### Matching a target band gap in Sb2Se3 (Pnma) by varying the strain along [001] under uniaxial stress

This search looks for the strain along [001] under uniaxial stress that brings the band gap of Sb2Se3 (Pnma) to 0.641 eV, with a tolerance of 0.010 eV, using PBE+D3(BJ) calculations run in VASP. We were able to run the calculations at -4.5, -3, -1.5 and 0 %, and at no other settings.

The first run, at 0 %, gives 0.771 eV. The starting setting was at one end of the range, and the value it produced is too high. This leaves only settings on one side to try. We therefore continue with −3 %, which yields 0.644 eV. This is within the tolerance, and the search ends with two runs in total.